Which of 9 crystals of four elements has a mean nearest-neighbour distance of 2.036 Å, within 0.020 Å? The mean nearest-neighbour distance is calculated with PBEsol in VASP, one candidate at a time. Known mean atomic mass of each candidate:

| candidate | mean atomic mass (u) |
|---|---|
| HfSnN2F2 (P-4m2) | 61 |
| Ta4SeS3N4 (I4mm) | 80 |
| Cu2H3BrO3 (R-3m) | 29 |
| GaCdBiS4 (I-4) | 74 |
| Ti3Ga2Pt3B (Amm2) | 98 |
| NbVCN (P-6m2) | 42 |
| Ge2BiSbS5 (Cm) | 71 |
| ScAl2FeO6 (P-3m1) | 25 |
| ZrHf6SnO16 (Amm2) | 64 |

The choice is guided by earlier results for crystals of four elements: a higher mean atomic mass mostly means a larger mean nearest-neighbour distance.

First: Ti3Ga2Pt3B, giving 2.430 Å.

The result is too high. Ge2BiSbS5, with the lower mean atomic mass of 71 u, follows and gives 2.538 Å.

Ge2BiSbS5 moves away from the target, so mean atomic mass is not the only factor. Continuing. To come down, the search turns to a lower mean atomic mass: NbVCN (mean atomic mass 42 u) yields 2.035 Å.

NbVCN gives 2.035 Å and meets the target. Total: three runs.